In this exercise, the minimum direct gap of 9 crystals of space group R3m is calculated one candidate at a time, using HSE06+D3(BJ) in VASP, until one comes within 0.1 eV of 1.1 eV. Structural relaxation was done beforehand, with PBE+D3(BJ).

The following table gives the known mean atomic mass for each candidate.

| candidate | mean atomic mass (u) |
|---|---|
| Zn2PI | 72 |
| InSe | 97 |
| CdI2 | 122 |
| BiSbTe3 | 143 |
| Al2SeS | 41 |
| Bi2TeSeS | 131 |
| Zn2AsI | 83 |
| Cd2AsI | 107 |
| Mg2AsI | 63 |

For crystals of space group R3m, previous calculations suggest that as the mean atomic mass rises, the minimum direct gap tends to fall. We choose the next candidate on that basis.

First, Bi2TeSeS is calculated, giving a minimum direct gap of 0.5 eV.

To bring the value up, we pick a crystal with a lower mean atomic mass: Cd2AsI, at 107 u. This gives 0.5 eV.

Since the value is too low, we try Zn2AsI, whose mean atomic mass is lower at 83 u. The result is 1.2 eV.

That matches the target of 1.1 eV within the tolerance, and the search is complete after three runs.